The question is this. Which of 12 crystals of space group Pm has a density of 5.8 g/cm³, within 0.3 g/cm³? The density is calculated for one candidate at a time, with PBEsol in GPAW. Below, the candidates appear with their known mean atomic mass.

\begin{tabular}{lr}
\hline
candidate & mean atomic mass (u) \\
\hline
GeSnPb3C3 & 106.1 \\
Ti3TaSi4 & 54.6 \\
GePb6C & 166.0 \\
Cu3AgAs4S4 & 60.5 \\
PdPt2IrSi4 & 100.1 \\
AlIn3Sb2As2 & 95.6 \\
InAg9AuBi & 124.3 \\
Si6GeSn & 45.0 \\
Ni4SiGe3 & 60.1 \\
Ta2NbSbO10 & 52.6 \\
Ni2PdPtGe4 & 88.7 \\
AlBSbAs & 58.6 \\
\hline
\end{tabular}

Among crystals of space group Pm, a higher mean atomic mass mostly goes with a higher density. We use this to guide the search. The search starts with Ni4SiGe3, which gives 7.8 g/cm³. Too high. We move to a lower mean atomic mass and select Si6GeSn, with 45.0 u. There the value is 3.4 g/cm³. The last two results define a straight line. It reaches the target at a mean atomic mass of about 53.2 u. Among those left, Ta2NbSbO10 is closest, at 52.6 u, and gives 5.3 g/cm³. A straight line through the last two results puts the target at a mean atomic mass of about 54.6 u. Of the remaining candidates, Ti3TaSi4 comes nearest, at 54.6 u. It gives 6.2 g/cm³. This search closes without a result after four runs. Its guiding rule and the values found so far point to a mean atomic mass above 52.6 u and below 54.6 u. No candidate left untried lies in that window. The best approach was 6.2 g/cm³, for Ti3TaSi4.